Finding the biaxial strain in the (0001) plane at which Nb2CN (R-3m) reaches a target mean nearest-neighbour distance

Which biaxial strain in the (0001) plane gives Nb2CN (R-3m) a mean nearest-neighbour distance of 2.2191 Å, within 0.0020 Å? Runs with LDA in VASP 6.6.1 are carried out until this is settled. Calculations can be carried out only at the following settings: 0, +1.2, +2.4 and +3.6 %.

At 0 %, the calculation yields 2.1876 Å. The value obtained so far is too low. Since stretching a crystal usually moves its atoms apart, the next run uses +2.4 %, which gives 2.2074 Å.

A linear estimate from the last two runs places the target near +3.8 %. We therefore run at +3.6 %, the closest setting available, and obtain 2.2180 Å. This agrees with the target of 2.2191 Å within the tolerance, which concludes the search after three runs.